Finding the strain along [0001] under uniaxial stress at which Sn3Se5S (P3m1) reaches a target band gap

The goal is a band gap of 0.37 eV for Sn3Se5S (P3m1), within 0.01 eV, by adjusting the strain along [0001] under uniaxial stress. The runs below were done with PBE+D3(BJ) in VASP. Only the following settings can be run: -4.5, -3, -1.5 and 0 %.

At 0 % the result is 0.47 eV. The first run used a setting at one end of the range, and its value came out too high. That leaves only the settings on one side, so the next run uses -3 %. It gives 0.28 eV. The linear estimate from the last two runs is about -1.6 %. The nearest setting I can use is -1.5 %, and it gives 0.37 eV. This result is close enough to 0.37 eV, and the search ends after three runs.

Here are all the runs described above, in the order they were made:

\begin{tabular}{lr}
\hline
strain (\%) & band gap (eV) \\
\hline
0 & 0.47 \\
-3 & 0.28 \\
-1.5 & 0.37 \\
\hline
\end{tabular}